Finding the strain along [0001] under uniaxial stress that gives YScAlN3 (P3m1) a chosen volume per atom

At which strain along [0001] under uniaxial stress does the volume per atom of YScAlN3 (P3m1) reach 11.36 Å³, within 0.01 Å³? We answer this with PBEsol calculations in Quantum ESPRESSO. We can run the calculation only at -2, -1, 0, +1 and +2 %.

The search opens with a run at 0 %. It yields 11.24 Å³.

The value so far is too low. Since stretching a crystal usually gives it more volume, the next run moves to +2 %, which gives 11.38 Å³.

The target lies between the results at 0 % and at +2 %, so we run next at +1 %, between the two. It gives 11.31 Å³.

The settings +1 % and +2 % are neighbours, and the target 11.36 Å³ lies between their results, yet neither result falls within the tolerance. The closer of the two is +2 %, with 11.38 Å³. A straight line between the two results reaches the target at about +1.7 %.